**Matching a prescribed minimum direct gap within a set of crystals that contain aluminium**

Using VASP with PBEsol, minimum direct gap is calculated candidate by candidate to find which of 14 crystals that contain aluminium reaches 0.548 eV within 0.080 eV.

As a starting point, the table below gives the volume per atom of each candidate from earlier calculations.

```
candidate,structure,volume per atom (Å³)
Ba3TiAl2O8,Cm,14.4
AlCuAs2P2,C2,18.5
AlGaIn2O6,Imm2,15.8
Al4GaAs4P,R3m,22.4
AlGa3InAs5,Imm2,23.8
YAl2GaO6,Cm,11.2
AlGa2InP4,Pm,21.4
Al2AsP,Cc,21.6
AlGa3AsP3,P3m1,20.8
Al3InSe6,Cm,23.3
AlGa2N3,P-3m1,9.0
Al2GaInAs3P,Pm,23.4
Al6Sb2AsP3,Pm,23.5
Sc3Al2BN6,Amm2,11.1
```

For crystals that contain aluminium, earlier results show that a larger volume per atom mostly goes with a smaller minimum direct gap. This trend guides the choice of the next candidate.

The first candidate, Al4GaAs4P, gives a minimum direct gap of 1.214 eV. A larger volume per atom is needed, and AlGa3InAs5 (23.8 Å³) is calculated next, returning 0.368 eV. From a straight line through the two latest points, the target lies near a volume per atom of 23.5 Å³. We calculate Al6Sb2AsP3, at 23.5 Å³, and obtain 0.579 eV. With this, the crystal sought is found after three runs.